**Finding a crystal with the wanted band gap among crystals that contain aluminium**

Which of 14 crystals that contain aluminium has a band gap of 1.74 eV, within 0.10 eV? We calculate the band gap one candidate at a time with r2SCAN+D3(BJ) in the unnamed plane-wave code.

Earlier calculations give the volume per atom for every candidate, as the following table shows.

| candidate | structure | volume per atom (Å³) |
|---|---|---|
| AlGaIn2Se3S | P3m1 | 26.10 |
| LaAlO3 | cubic perovskite | 10.77 |
| LaScAl2O6 | P-3m1 | 11.74 |
| AlInSO2 | P1 | 16.16 |
| AlAgSe2 | P3m1 | 20.99 |
| AlGa2Tl3TeSe5 | Cm | 28.64 |
| AlBiO3 | R3c | 10.97 |
| AlGa3InAs5 | R3m | 23.55 |
| ScAlCuAgS4 | I-4 | 20.61 |
| Al2TeSe2 | R-3m | 23.17 |
| ZnAl3GaCdO8 | R3m | 10.11 |
| AlGa2In3Sb6 | C2 | 31.52 |
| Ba2TaAlO6 | Fm-3m | 12.56 |
| Ga3AlN4 | Pm | 11.03 |

The choice of candidates follows earlier results for crystals that contain aluminium, in which those with a larger volume per atom mostly show a smaller band gap.

We begin with ZnAl3GaCdO8 and obtain a band gap of 3.59 eV. Since the value is too high, we try ScAlCuAgS4, which has a larger volume per atom (20.61 Å³). It gives 1.80 eV. This crystal matches the target of 1.74 eV, and the search ends.